### Selection by substitution energy among platinum-doped crystals

The 9 platinum-doped crystals are searched for a substitution energy of −1.314 eV, within 0.100 eV, by calculating one candidate at a time with SevenNet-l3i5 in SevenNet.

The table lists the distance to the site's neighbours of each candidate, as obtained in earlier calculations.

```
candidate	crystal structure	defect	mean distance to neighbours (Å)
CoSi	CsCl type	Pt-doped, cell of 32 atoms	2.52
Nb	bcc	Pt-doped, cell of 32 atoms	2.83
VFeB2	Amm2	Pt-doped, cell of 28 atoms	2.28
Al6CoNi	P-6m2	Pt-doped, cell of 32 atoms	2.67
InAs	zinc blende	Pt-doped, cell of 32 atoms	2.43
Mg3Ni20B6	Fm-3m	Pt-doped, cell of 29 atoms	2.17
IrRu	R-3m	Pt-doped, cell of 32 atoms	2.73
AuSb2	Pa-3	Pt-doped, cell of 24 atoms	2.73
Co	fcc	Pt-doped, cell of 27 atoms	2.55
```

Earlier results for platinum-doped crystals show that a larger distance to the site's neighbours mostly goes with a lower substitution energy. This guides the choice among the candidates.

For Pt-doped IrRu, the first candidate, the substitution energy is −0.162 eV.

The result is too high, so Pt-doped Nb follows, with a larger distance to the site's neighbours of 2.83 Å. It yields −1.353 eV.

The value falls inside the tolerance, so the search stops with this crystal.